# Finding a suitable Debye temperature among crystals that contain selenium

Among 12 crystals that contain selenium, the aim was to find one with a Debye temperature of 181 K, within 5 K. Each candidate was calculated separately with r2SCAN+rVV10 in VASP. The mean atomic mass of each candidate was already known and is listed in the following table.

| candidate | structure | mean atomic mass (u) |
|---|---|---|
| MgSnSe2 | P4/mmm | 75.24 |
| CdHgSeS | Pmm2 | 106.01 |
| Sn3Te2Se | P-3m1 | 115.05 |
| Cd3Te2Se | P-3m1 | 111.90 |
| GeSe | rock salt | 75.80 |
| Ge3Te2Se | P3m1 | 92.01 |
| CdSe | wurtzite | 95.69 |
| MgCdSeS | Pmm2 | 61.94 |
| AlGaTl2Se4 | I-42m | 102.67 |
| PtTeSe | P3m1 | 133.88 |
| Cd4Se3S | P3m1 | 89.83 |
| Mg2SeS | P-4m2 | 39.91 |

The choice was guided by earlier results for crystals that contain selenium, in which a higher mean atomic mass was mostly found together with a lower Debye temperature. I started with MgCdSeS, which gave 233 K. This was too high, so a crystal with a higher mean atomic mass was chosen next: Cd4Se3S, whose mean atomic mass was 89.83 u. It gave 181 K. This crystal was therefore the one sought, found after two runs.